Target: an electron affinity of 2.54 eV, within 0.09 eV, among 12 films with (001) faces. Candidates were calculated one by one with HSE06@PBE in GPAW. The geometries used here come from an earlier relaxation with PBE. The band gap of each candidate is already known from earlier calculations:

```
candidate       crystal structure                     film  band gap (eV)
Si3Ge(001)                   C2/m         20.0 Å, H-capped          1.394
Na3AsS4(001)              P-42_1c                   10.8 Å          2.915
BaI2(001)                    Pnma                   10.8 Å          5.039
Na4SnS4(001)              P-42_1c                    3.5 Å          3.119
YN(001)                 rock salt                    9.8 Å          1.400
BaAg2SnS4(001)               I222                    8.3 Å          2.301
MgCdS2(001)                     –  10 Å, Cd at the surface          1.159
Si(001)                      Cmcm         12.8 Å, H-capped          1.145
Zn2As3I(001)                 C2/c                    3.9 Å          1.813
Rb5H4Cl(001)               I4/mmm                   12.4 Å          3.626
NbInO4(001)                  P2/c                    7.8 Å          4.275
KNa2AuO2(001)                Pnnm                    7.9 Å          2.549
```

Earlier results for films with (001) faces suggest that the electron affinity is mostly smaller where the band gap is larger, and the search uses this as a guide. For Rb5H4Cl(001), the first candidate, the electron affinity is 0.72 eV. Since the value falls short, we chose YN(001), with a smaller band gap of 1.400 eV, and obtained 2.51 eV. This is the crystal sought, so the search ends here.